Finding the pressure that gives Ti3V2N5 (R-3m) a set lattice parameter a

The pressure is sought at which the lattice parameter a of Ti3V2N5 (R-3m) comes to 2.885 Å (tolerance 0.003 Å). Method: PBEsol in Quantum ESPRESSO 7.5. The available settings are 0, 5, 10, 15 and 20 GPa, and no others.

Start at 0 GPa, which gives 2.939 Å. Value too high. Since pressure usually shortens the lattice parameters, next: 10 GPa, giving 2.910 Å. Drawing a straight line through the last two results gives roughly 18.6 GPa. The closest setting, 20 GPa, yields 2.884 Å. 20 GPa meets the target with 2.884 Å. Total: three runs.